Which of 8 crystals of space group I4_1md has a Young's modulus of 395.7 GPa, within 10.0 GPa? The Young's modulus is calculated with PET-OMAD-S in UPET 0.3.1, one candidate at a time.

The following table lists the volume per atom for every candidate, taken from earlier calculations.

```
candidate  volume per atom (Å³)
Al2TeS2                  24.916
SrPdTe                   26.474
HfGeO4                   10.937
RuSiO4                    9.108
BaPdTe                   28.672
SiGeO4                    8.629
MoP                      14.155
CaPdTe                   24.538
```

The search is guided by a trend seen in earlier results for crystals of space group I4_1md: where the volume per atom is larger, the Young's modulus is mostly lower.

The calculation for RuSiO4 comes first and yields 354.1 GPa. Since the value lies below the target, SiGeO4 is chosen next for its smaller volume per atom of 8.629 Å³. It yields 393.6 GPa. The result lies within the tolerance, so this crystal is the one sought. The search took two runs.